### A crystal with a set density among crystals that contain carbon

Goal: find among 14 crystals that contain carbon one with a density of 10.8 g/cm³ within 0.3 g/cm³. Candidates are calculated one after another using PET-OMat-S in UPET.

Known mean atomic mass of each candidate:

```
candidate           mean atomic mass (u)
Si2GeC (P-4m2)                     35.20
Zr2HfCN2 (C2/m)                    66.83
Ge3Pb2C3 (P3m1)                    83.54
Si3GeSnC3 (P3m1)                   38.95
TiAl4C4 (P-3m1)                    22.65
V4MoAs4C (P3m1)                    61.14
Zr2Hf3CN4 (R3m)                    78.60
Nb5C2N3 (P-6m2)                    53.06
HfTi2C2N (I4mm)                    52.04
CO2 (P3_121)                       14.67
TiNbCN (P4/mmm)                    41.70
Ti2TaC2 (P6_3/mmc)                 60.14
TaNbC2 (P-3m1)                     74.47
Si3Sn2C3 (Cm)                      44.71
```

Earlier results for crystals that contain carbon show a trend. Those with a higher mean atomic mass mostly have a higher density. This guides the choice of the next candidate.

1. Starting candidate: Nb5C2N3, with 7.7 g/cm³.
2. The result is below the target. Zr2Hf3CN4 has a higher mean atomic mass (78.60 u) and is tried next. It gives 10.8 g/cm³.

The target was 10.8 g/cm³. This crystal meets it. No further candidates are needed.